There are 12 crystals that contain bromine to choose from. We want one with a mean nearest-neighbour distance of 2.9156 Å, give or take 0.0400 Å. We calculate one candidate at a time with PBE in VASP. The following table lists the mean atomic mass of the candidates, which is already known.

```
candidate     structure  mean atomic mass (u)
Cu3AgBr4          P-43m                  77.3
Cs3Br2Cl          P-6m2                  99.0
Cs2LiSbBr6         Amm2                  87.4
Mg8As4BrCl3        R-3m                  42.5
Cs2Rb2BrCl3        P4mm                  77.9
AlCuAsBr     I2_12_12_1                  61.3
Na3LiBr2Cl2        Cmm2                  38.3
Cs5RbBr2O2       I4/mmm                  94.2
LaBr3            P6_3/m                  94.7
AgBr          rock salt                  93.9
Mn2PBr             R-3m                  55.2
BaYbPBr             R3m                 105.3
```

For crystals that contain bromine, earlier results show that the mean atomic mass and the mean nearest-neighbour distance mostly rise together. So a higher mean atomic mass points to a larger mean nearest-neighbour distance. I chose candidates with this in mind.

For Cu3AgBr4, the first candidate, we get 2.5187 Å. This is too low. So we pick a crystal with a higher mean atomic mass: Cs3Br2Cl, with 99.0 u. It gives 3.6294 Å. A straight line through the last two results puts the target at a mean atomic mass of about 85.1 u. Of the crystals left, Cs2LiSbBr6 comes closest, at 87.4 u. It gives 2.9261 Å. This is within the tolerance. So this crystal is the one, found after three runs.